### The band gap of crystals that contain gallium: a search for a target value

Our goal is a band gap of 0.176 eV, within 0.030 eV, and the candidates are 15 crystals that contain gallium. Each is calculated separately with PBE+D3 using GPAW 26.7.0. It should be kept in mind that the geometries come from a prior relaxation with PBE+D3(BJ). For each candidate, the mean atomic mass is known in advance, as shown in the following table.

| candidate | mean atomic mass (u) |
|---|---|
| Ga2In2Se3S (P3m1) | 80 |
| GaInTeSe (R3m) | 98 |
| Ga3InTe4 (P3m1) | 104 |
| Ga2TeSe (Cm) | 87 |
| GaTlTe2 (P-6m2) | 132 |
| GaBiTeSe2 (R3m) | 113 |
| Ga2Tl2TeSe3 (P3m1) | 114 |
| Ga6PN5 (P-6m2) | 43 |
| GaInSe2 (Pm) | 86 |
| GaSe (R3m) | 74 |
| GaIn3Se2S2 (P3m1) | 80 |
| Li2Ga2TeSe3 (P3m1) | 65 |
| Ga8Te2Se3S3 (P3m1) | 72 |
| GaInTe2 (P-6m2) | 110 |
| GaInS2 (P-6m2) | 62 |

Earlier results for crystals that contain gallium show that those with a higher mean atomic mass mostly have a smaller band gap. This trend guides the choice of which candidate to try next.

The first candidate is Ga6PN5, and its band gap comes out as 0.257 eV.

Because the last value is too high, the next candidate should have a higher mean atomic mass. GaInS2, at 62 u, is chosen and yields 1.010 eV.

The result for GaInS2 moved away from the target, against the rule of thumb, so the mean atomic mass is clearly not all that counts. The search continues nonetheless. Being above the target, the result points toward a higher mean atomic mass, so we calculate Ga2Tl2TeSe3 (114 u) and find 0.000 eV.

A linear estimate from the last two results places the target at a mean atomic mass of roughly 105 u. Among those left, Ga3InTe4, with 104 u, is nearest, and its result is 0.233 eV.

A straight line through the last two results puts the target at a mean atomic mass of about 106 u. Of the candidates left, GaInTe2 comes nearest, at 110 u, and it gives 0.150 eV.

With that, the search is over, since this crystal matches the target within the tolerance after five runs.